Goal: a density of 2.037 g/cm³, with a tolerance of 0.300 g/cm³. Candidates: 9 crystals of space group P3m1. Method: PBE in GPAW 26.7.0, one crystal per run.

Known in advance, the mean atomic mass of each candidate is listed below:

| candidate | mean atomic mass (u) |
|---|---|
| GeSn2Te2Se | 107 |
| Hf2GeSn | 137 |
| Na3Li3P2 | 19 |
| B2AsN | 28 |
| Mo2Ge2SnC | 78 |
| Al2CdGeC | 50 |
| AlGa2AsP2 | 51 |
| Ni2Ir2SiGe | 100 |
| MoSi3C4 | 29 |

For crystals of space group P3m1, a higher mean atomic mass has mostly come with a higher density in earlier results, and the choice uses this.

The first candidate is Mo2Ge2SnC. Its density comes out as 7.957 g/cm³.

Too high. A crystal with a lower mean atomic mass comes next: Na3Li3P2, at 19 u. It gives 1.617 g/cm³.

A straight line through the last two results puts the target at a mean atomic mass of about 23 u. Closest among those left is B2AsN (28 u), which gives 4.636 g/cm³.

No match was found. Given the rule that guided the search and the values found so far, the mean atomic mass of the wanted crystal should fall between 19 u and 28 u. Every untried candidate lies outside that range. The nearest value came from Na3Li3P2, at 1.617 g/cm³.